At which share of Li replaced by Na does the lattice parameter a of LiC (Immm) come to 3.59 Å, within 0.03 Å? Calculations with MACE-MPA-0+D3(BJ), carried out in MACE, are used to answer this. Only the settings 0, 25, 75 and 100 % are available for the runs.

The search begins at 75 %, where the result is 4.05 Å. The result lies above the target, and one run alone does not indicate the direction of change. A second run at 25 % gives 3.72 Å. A straight line through the last two runs reaches the target at about 5 %. The nearest available setting is 0 %, which gives 3.60 Å. The result agrees with the target of 3.59 Å within the tolerance, so the search is complete after three runs.